The question is which of 8 single layers that contain phosphorus has a band gap of 1.5 eV, within 0.1 eV. The band gap is calculated with PBEsol+D3 in SIESTA 5.4.2, one candidate at a time. The following table collects the mean nearest-neighbour distance of each candidate from earlier calculations.

```
candidate  mean nearest-neighbour distance (Å)
Si2GeP3                                  2.289
SiGe5P6                                  2.337
SrPbPI                                   2.971
SrPbPBr                                  2.892
SiP                                      2.278
GeP                                      2.357
Si5GeP6                                  2.284
AgBiPCl                                  2.630
```

Among single layers that contain phosphorus, a larger mean nearest-neighbour distance mostly goes with a smaller band gap, according to earlier results. The search uses this trend to pick the next candidate. Calculation starts with SrPbPI, whose band gap comes out at 1.2 eV. The next candidate, AgBiPCl, has a smaller mean nearest-neighbour distance of 2.630 Å, chosen because the last result was too low. Its result is 0.0 eV. Contrary to the rule of thumb, AgBiPCl takes the value further from the target, which shows that the mean nearest-neighbour distance alone does not decide it. The search goes on. Since the result falls short of the target, the next choice is SiP, whose mean nearest-neighbour distance of 2.278 Å is smaller. It yields 1.8 eV. A linear estimate from the last two results places the target near a mean nearest-neighbour distance of 2.337 Å. The closest remaining candidate is SiGe5P6 (2.337 Å), which yields 1.6 eV. This crystal meets the target of 1.5 eV, so the search ends after four runs.